Using r2SCAN in VASP, I search for the strain along [1-100] under uniaxial stress at which the transverse strain of WN (WC type) equals −0.24 %, within 0.03 %. For this question, I am limited to -1, -0.5, +0.5 and +1 %.

I begin at −0.5 %, which gives 0.13 %.

My result is too high at this point. Since a crystal that is stretched in one direction usually shrinks across it, the next setting should be +1 %. It gives −0.25 %.

The result is close enough to the target, so I end the search after two runs.